For Al4Sb3P (P-4m2), the shear strain between [001] and [110] is sought at which the minimum direct gap equals 0.721 eV to within 0.006 eV. The calculations use PBEsol in ABINIT. Runs can be carried out at the following settings only: 0, +1.5, +3 and +4.5 %.

A first run is made at 0 %. It gives 0.739 eV.

The first value, obtained at the extreme setting, exceeds the target. Only one side is left open, and the next run, with +3 %, gives 0.673 eV.

A linear estimate through the two latest runs gives about +0.8 %. The run at the nearest setting, +1.5 %, yields 0.719 eV.

This value meets the tolerance, and no further runs are needed.

A summary of the runs, in the sequence in which they were made, is given below.

```
strain (%)  minimum direct gap (eV)
0                             0.739
3                             0.673
1.5                           0.719
```